## Thickness of a film with (010) faces and the minimum direct gap of InAlN2 (Pna2_1): locating a target value

Find the thickness of a film with (010) faces for which the minimum direct gap of InAlN2 (Pna2_1) equals 2.507 eV, within 0.006 eV. The calculations use HSE06 and run in VASP. A calculation is possible at 6.6, 10, 13.3 and 16.6 Å, but at no other setting.

At 10 Å, the first calculation gives 2.456 eV.

The value falls short of the target. A second point is needed to see the trend. At 16.6 Å we get 2.551 eV.

Now the target is bracketed by 10 Å and 16.6 Å. A run at 13.3 Å gives 2.506 eV.

This value is close enough to the target of 2.507 eV. The search stops here.